At which biaxial strain in the (0001) plane does the band gap of HgS (P3_221) come to 1.35 eV? The answer is found by calculations with r2SCAN in VASP. A deviation of up to 0.01 eV is accepted. Before these calculations, the structures had been relaxed with PBE+D3(BJ). Runs are possible only at the following settings: -3, -2, -1 and 0 %.

The first run is at 0 %. It gives 1.48 eV. An extreme setting was used first. Its result is too high. This leaves the settings on one side only. The workflow selects -1 % from them and obtains 1.42 eV. The linear estimate through the two latest points is -2.2 %. Rounded to an available setting, this is -2 %. The calculation there gives 1.35 eV. The result is close enough to the target. The search finishes after three runs.

The runs described above are listed below in chronological order.

\begin{tabular}{lr}
\hline
strain (\%) & band gap (eV) \\
\hline
0 & 1.48 \\
-1 & 1.42 \\
-2 & 1.35 \\
\hline
\end{tabular}